I searched 11 crystals of space group I4/mmm for a density of 7.8 g/cm³, with a tolerance of 0.1 g/cm³, calculating one candidate at a time with revTPSS in VASP 6.6.1. Here are the candidates with their known mean atomic mass:

```
candidate  mean atomic mass (u)
NbAl3                      43.5
Ga4Pt                      94.8
Ti3Pd2                     71.3
SnPb4Te5                  158.6
SnPb4S5                   110.8
AlCu3                      54.4
YNi2Ge2                    70.3
Ge3Te2Se                   92.0
Al2GaN3                    27.6
SnPb4Se5                  134.2
MoSi2                      50.7
```

For crystals of space group I4/mmm, earlier results show that those with a higher mean atomic mass mostly have a higher density, so I used that to guide the choice. For AlCu3, my first candidate, the density is 7.6 g/cm³. That is too low. The next candidate has a higher mean atomic mass. It is YNi2Ge2, at 70.3 u, and it gives 7.4 g/cm³. That result for YNi2Ge2 goes against the trend, so the mean atomic mass alone doesn't decide it. I continued from this point. To bring the value up, Ge3Te2Se is chosen for its higher mean atomic mass (92.0 u). Result: 6.4 g/cm³. That result for Ge3Te2Se goes against the trend, so the mean atomic mass alone doesn't decide it. I continued from this point. To bring the value up, SnPb4Se5 is chosen for its higher mean atomic mass (134.2 u). Result: 7.8 g/cm³. This crystal is the one I was searching for.